Searching crystals that contain tin for a target effective hole mass

Among 9 crystals that contain tin, I want one whose effective hole mass is 1.03 mₑ, within 0.10 mₑ. I run PBE in GPAW 26.7.0, one candidate after another.

The band gap of every candidate is already known from earlier calculations. I list them here.

```
candidate,structure,band gap (eV)
SiGe2SnO8,C2,2.865
Zr2HfSnO8,Amm2,2.779
HfSi2SnO8,Cm,2.813
Hf2GeSnO8,Immm,1.851
NaScSn2O6,I-42m,1.592
CdSnS3,R-3,0.323
SiGeSn2S8,C2,1.650
Si2SnC3,Imm2,1.103
TiGe2SnO6,Amm2,1.461
```

Earlier results for crystals that contain tin show that those with a larger band gap mostly have a larger effective hole mass. I use this to choose candidates.

First candidate: CdSnS3. Result: 0.82 mₑ. Too low a result was obtained, and the next candidate, Si2SnC3, was picked for its larger band gap of 1.103 eV. Its result is 0.59 mₑ. The rule of thumb fails for Si2SnC3: its result moved away from the target. The band gap alone is not enough. I continue. Since the result is too low, TiGe2SnO6 is chosen next for its larger band gap of 1.461 eV, and it gives 0.89 mₑ. The last two results, joined by a straight line, point to a band gap of about 1.628 eV. I pick SiGeSn2S8, at 1.650 eV, and get 0.98 mₑ. So this is the one, and I stop here.